### The hunt through crystals that contain tellurium for a given Debye temperature

To find which of 11 crystals that contain tellurium reaches a Debye temperature of 314.9 K, to within 6.0 K, the candidates go through Stillinger-Weber calculations in LAMMPS 22 Jul 2025 one at a time. What is known in advance is the mean atomic mass of each candidate, given in the following table.

```
candidate            mean atomic mass (u)
ZnCd3Te2Se2 (P3m1)                 101.97
Hg8Te6SeS (Pmm2)                   155.08
Hg5Te4S (Imm2)                     154.54
Zn2Cd2Te3Se (Fmm2)                 102.17
Hg2TeS (R3m)                       140.21
Zn4Hg2Te4SeS (C2)                  107.01
Zn2TeSe (R3m)                       84.33
Cd4Hg4Te6SeS (Pmm2)                133.04
Zn3Cd3Te5S (P3m1)                  100.29
Zn4TeSeS2 (Cm)                      66.53
Cd6TeSeS4 (P3m1)                    84.11
```

A pattern from earlier results for crystals that contain tellurium helps here: those whose mean atomic mass is higher mostly have a Debye temperature that is lower.

1. For Zn2Cd2Te3Se, the first candidate, the result is 217.2 K.
2. The value is below the target, so the next choice is Zn4TeSeS2, with a lower mean atomic mass of 66.53 u, and it gives 317.9 K.

This is the crystal the search was looking for, found after two runs.